Adjusting the pressure to set the volume per atom of Co3NiRuSi10 (Cm)

We sought the pressure at which Co3NiRuSi10 (Cm) had a volume per atom of 12.74 Å³, within 0.04 Å³, and answered the question with MACE-MPA-0 in MACE. Calculations could be performed at 0, 4, 8 and 12 GPa, and at these settings alone.

Starting at 8 GPa, the calculation gave 12.95 Å³. So far the result had been too high. It is known that pressure lowers the volume per atom. The search therefore moved to 12 GPa, and this gave 12.72 Å³. With this value inside the tolerance, the search was complete after two runs.